Searching crystals of space group R-3m that contain nitrogen for a wanted density

The task was to find a crystal with a density of 6.46 g/cm³, within 0.20 g/cm³, among 14 crystals of space group R-3m that contain nitrogen. Calculations used PET-MAD-S 1.6 in UPET 0.3.1, one crystal after another.

Each candidate came with a known mean atomic mass, shown below.

| candidate | mean atomic mass (u) |
|---|---|
| YGaN2 | 46.7 |
| Cd2NF | 64.5 |
| YAlN2 | 36.0 |
| Zr3Hf2N5 | 70.1 |
| Zr2Mo2C3N | 53.0 |
| ZrHfTi2N4 | 52.7 |
| Ti3V2N5 | 31.6 |
| YInN2 | 57.9 |
| Hf2Nb3N5 | 70.6 |
| Sr2NF | 52.1 |
| Zr3Hf2CN4 | 69.9 |
| YSc2In2N5 | 47.8 |
| Zr2Ti3N5 | 39.6 |
| Li4NCl | 12.9 |

The choice followed earlier results for crystals of space group R-3m that contain nitrogen. In these, the density was mostly higher where the mean atomic mass was higher.

Zr3Hf2N5 was calculated first. The density was 9.73 g/cm³. The result was above the target. We chose YSc2In2N5, whose mean atomic mass was lower at 47.8 u. It gave 6.39 g/cm³. That was within the tolerance, so this crystal was the one sought. No more crystals were tried.